**Volume per atom of Al3Ga2InP6 (Cm) as a function of share of P replaced by N**

Which share of P replaced by N brings the volume per atom of Al3Ga2InP6 (Cm) to 12.84 Å³? We accept results within 0.50 Å³. Each run is done with VASP at the SCAN level. Runs can be done at 0, 16.7, 66.7, 83.3 and 100 % and nowhere else. Any answer has to come from one of these settings.

At 0 %, the first calculation gives 21.16 Å³. The opening run used one end of the settings. Its value is above what we want. Only the settings on one side can help now. With 66.7 %, the result is 14.36 Å³. A straight line through the last two points hits the target near 82 %. Running at 83.3 %, the closest setting, gives 12.96 Å³. This value is close enough to the target of 12.84 Å³. The search took three runs.